At which strain along [100] under uniaxial stress does the uniaxial stress of Sr2RuO4 (I4/mmm) reach 2.8 GPa, within 0.3 GPa? We answer this with a series of PBE calculations in VASP 6.6.1. Only the settings -2, -1, +1 and +2 % were available for the calculations, and any answer must be drawn from them.

At -1 %, the initial run gives -1.7 GPa. The value so far was too low. Because more stretching needs more tensile stress, the next run used +1 %, which gave 1.5 GPa. From the last two runs, a linear estimate puts the target at roughly +1.8 %. At +2 %, the closest setting available, the result is 2.9 GPa. That is close enough to the target of 2.8 GPa, and the search is complete after three runs.